Search over the pressure for a specified mean nearest-neighbour distance in Ca3HfTiO7 (I4mm)

The aim here is to find the pressure at which Ca3HfTiO7 (I4mm) has a mean nearest-neighbour distance of 2.023 Å, within 0.002 Å, using PBEsol calculations in VASP 6.6.1. The permitted settings are fixed at 0, 4, 8, 12 and 16 GPa, and no other values can be requested.

The first run, at 0 GPa, gives 2.062 Å. At this point the result is too high. It is known that pressure usually brings the atoms closer together, so the search moves to 4 GPa, obtaining 2.048 Å. The last two runs, joined by a straight line, point to about 11.1 GPa. Running at the nearest available setting, 12 GPa, gives 2.023 Å. This meets the target of 2.023 Å within the tolerance, which concludes the search.